# Control of the mean nearest-neighbour distance of MgZn3O4 (R3m) by way of the biaxial strain in the (10-10) plane

The aim is to find the biaxial strain in the (10-10) plane at which MgZn3O4 (R3m) has a mean nearest-neighbour distance of 1.9656 Å, to within 0.0006 Å. Each run uses PET-OMAD-S in UPET. Calculations are available only at -1.5, -1, -0.5 and 0 %.

A first calculation at 0 % yields 1.9705 Å. The value so far is too high. Since stretching a crystal usually moves its atoms apart, the next setting is -1 %. It gives 1.9645 Å. Between -1 % and 0 % the value crosses the target. A run at -0.5 %, within that interval, gives 1.9674 Å. No setting meets the tolerance. The target of 1.9656 Å lies between the results for -1 % and -0.5 %, which are neighbouring settings, but neither result is close enough. The closer is -1 %, with 1.9645 Å. A straight line between the two results reaches the target at about -0.81 %.